# Finding the pressure that gives Sr2TiBr2N2 (I4/mmm) the wanted lattice parameter c

The target is a lattice parameter c of 14.3560 Å for Sr2TiBr2N2 (I4/mmm), within 0.1000 Å, and the setting to be found is the pressure. All runs use PBE+rVV10L in VASP 6.6.1. Runs are possible at 0, 5, 10, 15 and 20 GPa and at no other setting.

At 15 GPa, the first calculation gives 14.6080 Å. So far the result is too high. It is known that pressure usually shortens the lattice parameters, and this points to 20 GPa as the next setting. That run gives 14.3658 Å. That is within the accepted range of the target, so the search finishes here.